For ZnO (rock salt), the pressure is changed until the maximum zone-centre phonon frequency without LO shift is 266 cm⁻¹, within 3 cm⁻¹. All runs are done with PBEsol in Quantum ESPRESSO. Only the values 0, 3, 6 and 12 GPa can be sampled in the calculations.

The starting point is 0 GPa. It gives 236 cm⁻¹. Run one used the outermost setting, and the value came out too low. The remaining settings are all on one side. The search moved to 3 GPa. This run gave 252 cm⁻¹. From a straight line through the last two points, the target lies at about 5.6 GPa. The run at 6 GPa gives 266 cm⁻¹. The value is within the tolerance. No further runs are needed. The search took three runs.